### Hf5CN4 (R-3m): finding the biaxial strain in the (0001) plane that gives the wanted strain normal to the plane

At what biaxial strain in the (0001) plane does Hf5CN4 (R-3m) get a strain normal to the plane of -1.13 %, within 0.10 %? Calculations with LDA in Quantum ESPRESSO answer that. Settings other than -1.5, -0.75, +0.75 and +1.5 % could not be run, so only those values are covered.

The first run, at +0.75 %, gives -0.59 %.

The value so far is too high. Since a crystal that is stretched in a plane usually gets thinner across it, the next setting to try is +1.5 %, which gave -1.14 %. Close enough: the result is within tolerance, and two runs were needed in total.